It was to be determined at which biaxial strain in the (0001) plane the in-plane stress of SiGe2Sn (P3m1) comes to 0.7 GPa within 0.2 GPa. Calculations were performed with tblite 0.8.0 at the GFN1-xTB level. Calculations can be performed only at the following settings: -1.5, -0.75, +0.75 and +1.5 %.

A first calculation was made at +1.5 %, yielding 1.6 GPa. So far the result is too high. It is known that more stretching needs more tensile stress. Accordingly, +0.75 % is chosen as the next setting, and 0.8 GPa is obtained. This lies within the tolerance, and the search is ended.